A search through crystals of space group P-3m1 for a wanted value of density

Which of 12 crystals of space group P-3m1 has a density of 5.28 g/cm³, within 0.30 g/cm³? The density is calculated with CHGNet 0.3.0 in the chgnet package, one candidate at a time.

The mean atomic mass is already known for every candidate, as listed below.

| candidate | mean atomic mass (u) |
|---|---|
| Cs2SnF6 | 55.39 |
| Lu2SeO2 | 92.18 |
| Rb2SnF6 | 44.85 |
| AuPdSn2 | 135.20 |
| HfTiTaN3 | 74.89 |
| Sr2MnSnO6 | 44.49 |
| Pb3Se2S | 135.27 |
| Si5Ge | 35.51 |
| Y2Se3 | 82.95 |
| CoCu2Pd3Sn6 | 101.46 |
| Ba2CoCuO6 | 49.31 |
| K2SnF6 | 34.54 |

Among crystals of space group P-3m1, a higher mean atomic mass mostly goes with a higher density, according to earlier results. This helps us choose the next candidate.

A calculation for Lu2SeO2 comes first and yields 9.30 g/cm³. Too high. We therefore choose Sr2MnSnO6, whose mean atomic mass is lower (44.49 u), and find 5.05 g/cm³. The result fits the target of 5.28 g/cm³, so this is the crystal we wanted. In all, the search took two runs.